How I picked one of the crystals of space group R-3m for its formation energy

I searched 10 crystals of space group R-3m for a formation energy of −0.38 eV/atom, with a tolerance of 0.05 eV/atom, calculating one candidate at a time with MACE-MPA-0 in MACE.

The table below lists the mean nearest-neighbour distance of every candidate, as known from earlier calculations.

```
candidate	mean nearest-neighbour distance (Å)
WMo	2.7111
Hf3NbC4	2.2953
HfTaC2	2.2600
CaZrP2	2.7269
Zr3Si3N8	1.9017
Nb4CrN5	2.1663
Hf2NO	2.2428
Al3Co	2.5309
InAlSb2	2.9197
YNbC2	2.3265
```

I chose the next candidate using a trend from earlier results: for crystals of space group R-3m, a larger mean nearest-neighbour distance mostly means a higher formation energy. The first run, on Nb4CrN5, gives −0.84 eV/atom. That is too low. The next candidate has a larger mean nearest-neighbour distance. It is YNbC2, at 2.3265 Å, and it gives −0.47 eV/atom. The value is too low, so Al3Co is tried next for its larger mean nearest-neighbour distance of 2.5309 Å. It gives −0.17 eV/atom. Going through my results again, the search rule says the crystal I want should have a mean nearest-neighbour distance somewhere from 2.3265 Å to 2.5309 Å. I checked the candidates I haven't run yet, and none of them lands there. The closest value I have is −0.47 eV/atom, for YNbC2, so I'll leave the search at that.